At which biaxial strain in the (001) plane does the in-plane stress of ZrAlCN (P4/mmm) reach −7.8 GPa, within 0.7 GPa? PBE calculations in CP2K answer this. The accessible settings are limited to -1.5, -0.75, +0.75 and +1.5 %.

Run one, at +0.75 %: 3.5 GPa.

So far the result is too high. Because more stretching needs more tensile stress, the search moves to −1.5 %. The result there is −7.9 GPa.

This is within the tolerance, so the search ends.